The aim here is to find the share of Cd replaced by Hg at which the longitudinal speed of sound of CdSe (wurtzite) reaches 2.937 km/s, to within 0.030 km/s. This was done with calculations using PBEsol in VASP 6.6.1. For this part of the report, the only settings that could be modelled were 0, 16.7, 66.7, 83.3 and 100 %.

I started at 0 %, which gives 3.580 km/s. The first run used the setting at one end of the available range, and the value it gave was too high. This meant that only the settings on one side of it were left to try, so the next run used 16.7 %, which gave 3.444 km/s. The last two runs, joined by a straight line, point to about 79 %. At 83.3 %, the closest setting to that, the value is 3.026 km/s. A straight line through the last two runs reaches the target at about 97 %. The nearest available setting is 100 %, which gives 2.946 km/s. The result is within the tolerance of the target, so the search finished after four runs.